# Biaxial strain in the (001) plane as a control on the density of Ba2TiSnO6 (Amm2)

The task is to find the biaxial strain in the (001) plane at which Ba2TiSnO6 (Amm2) has a density of 6.633 g/cm³, to within 0.010 g/cm³. The calculations use PET-MAD-S 1.6 in UPET. The choice of settings is limited to -1, -0.5, 0, +0.5 and +1 %.

Starting at -0.5 % gives 6.592 g/cm³. It is known that stretching a crystal usually lowers its density. The value so far is too low, so the next run uses -1 %, with a result of 6.639 g/cm³. The run at -1 % gives 6.639 g/cm³ and meets the target. In total the search needed two runs.